The task is to find, among 11 crystals that contain aluminium, one whose Fermi velocity equals 3.116 ×10⁵ m/s within 0.300 ×10⁵ m/s. Calculations with optB88-vdW in VASP 6.6.1 are done one candidate at a time. The structures used here come from an earlier relaxation with PBEsol.

For every candidate, the mean atomic mass is already known. The table lists it.

| candidate | structure | mean atomic mass (u) |
|---|---|---|
| AlInBi2 | Amm2 | 139.9 |
| AlInAs2 | Amm2 | 72.9 |
| TiAlCoRh | P4mm | 59.2 |
| Cr2Al | I4/mmm | 43.7 |
| AlWAs | I4mm | 95.2 |
| AlRuN2 | P-4m2 | 39.0 |
| MnAl2Co | P4/mmm | 42.0 |
| TiAlN2 | P-4m2 | 25.7 |
| AlInP2 | P-6m2 | 50.9 |
| VAlN2 | P-4m2 | 26.5 |
| Al2BiP | R-3m | 73.5 |

We draw on earlier results for crystals that contain aluminium. In these, a higher mean atomic mass usually comes with a higher Fermi velocity. The search is guided accordingly.

1. The first candidate is Al2BiP. Its Fermi velocity comes out as 9.703 ×10⁵ m/s.
2. Too high. We move to a lower mean atomic mass and select TiAlN2, with 25.7 u. There the value is 2.978 ×10⁵ m/s.

The result matches the target of 3.116 ×10⁵ m/s. This crystal is the one sought.